## Finding the pressure that gives Fe2CoNi3Pt2 (Pmmm) the lattice parameter a we want

You wanted to know at which pressure Fe2CoNi3Pt2 (Pmmm) has a lattice parameter a of 3.60 Å, to within 0.01 Å. I ran r2SCAN in VASP 6.6.1 at several settings to find out. The setup allows runs at 0, 4, 8 and 16 GPa, but not at any other setting.

The first run, at 0 GPa, gave 3.64 Å. With the current value too high, and given that pressure usually shortens the lattice parameters, the sensible next step was 8 GPa. It produced 3.60 Å. Since that falls inside the tolerance, no further runs were needed. In total it took two runs.